The task: among 9 crystals of space group Pm, find one whose longitudinal speed of sound is 5.116 km/s, within 0.100 km/s. We run r2SCAN in the unnamed code for one crystal at a time.

First, the mean nearest-neighbour distance of every candidate. Earlier calculations give these values:

| candidate | mean nearest-neighbour distance (Å) |
|---|---|
| Al4As3P | 2.417 |
| Si7Sn | 2.379 |
| AlGaIn2O6 | 1.950 |
| AlInBiAs | 2.606 |
| Si7Ge | 2.357 |
| Si3GeSn2N8 | 1.785 |
| Si7Pb | 2.385 |
| Al2In2As3P | 2.473 |
| PdPt3Si4 | 2.420 |

We can lean on earlier results for crystals of space group Pm. In those, crystals with a larger mean nearest-neighbour distance mostly had a lower longitudinal speed of sound. The choice follows this trend. We start with Si3GeSn2N8. The result is 7.653 km/s. We are above the target. So we look for a larger mean nearest-neighbour distance. Si7Ge, at 2.357 Å, gives 8.175 km/s. This is further from the target than before, even though Si7Ge was chosen by the rule of thumb. Clearly the mean nearest-neighbour distance is not the only thing that matters. We keep going. We are above the target. So we look for a larger mean nearest-neighbour distance. AlInBiAs, at 2.606 Å, gives 3.803 km/s. The linear estimate from the last two results is a mean nearest-neighbour distance of about 2.531 Å. Al2In2As3P, at 2.473 Å, is the nearest one left. Its result is 5.138 km/s. It meets the target within the tolerance. We have found our crystal.